Which of the crystals that contain sulfur has the wanted Young's modulus

Which of 14 crystals that contain sulfur has a Young's modulus of 70.4 GPa, within 3.0 GPa? The Young's modulus is calculated for one candidate at a time, with SevenNet-0 in SevenNet 0.13.0. The table below gives the formation energy for each candidate. The values come from earlier calculations.

```
candidate,structure,formation energy (eV/atom)
La4SeSO4,P2/m,-3.173
NiCu2PbS4,I-4,-0.247
Hg6SeS5,P3m1,-0.140
Li4Mg2Sn2SeS7,P1,-1.038
Cd4TeSeS2,Amm2,-0.575
MgPbSeS,R3m,-0.901
Li2ZnSnS4,I-4,-0.906
In2Ag2Se3S,C2,-0.431
Sn2Te2SeS,C2/m,-0.248
Cd5S4O,I-4m2,-0.685
ScGaAu2S4,P-3m1,-0.826
Ta2SO4,C2/m,-2.327
Cd3Pb3Te3SeS2,Cm,-0.443
La2CuS4,I4/mmm,-1.569
```

Earlier results for crystals that contain sulfur show that a higher formation energy mostly goes with a lower Young's modulus. We use this to choose. In2Ag2Se3S is calculated first. Its Young's modulus is 30.9 GPa. That is too low. So a crystal with a lower formation energy is next: La2CuS4, with -1.569 eV/atom. It gives 71.8 GPa. The result for La2CuS4 is 71.8 GPa. This meets the target of 70.4 GPa. The search took two runs.